Locating the biaxial strain in the (0001) plane at which GaInS3 (R32) attains a prescribed minimum direct gap

The question here is at which biaxial strain in the (0001) plane the minimum direct gap of GaInS3 (R32) reaches 0.56 eV, within 0.01 eV, and calculations with PBEsol in VASP are used to answer it. Only the settings -0.8, 0, +0.8 and +1.6 % are open to calculation, which means that the value in question has to be located within this fixed set.

At 0 %, the starting point, the result is 0.61 eV. The result exceeds the target. With only one run it is not yet known which way the setting should change, so a second run follows at -0.8 %, and it yields 0.64 eV. On a linear estimate based on the last two runs the target lies at roughly +1.33 %. Of the settings available, +1.6 % comes closest, and there the result is 0.50 eV. A straight line through the last two runs reaches the target at about +0.57 %. The nearest available setting is +0.8 %, which gives 0.56 eV. The result falls within the tolerance of the target, and the search is complete after four runs.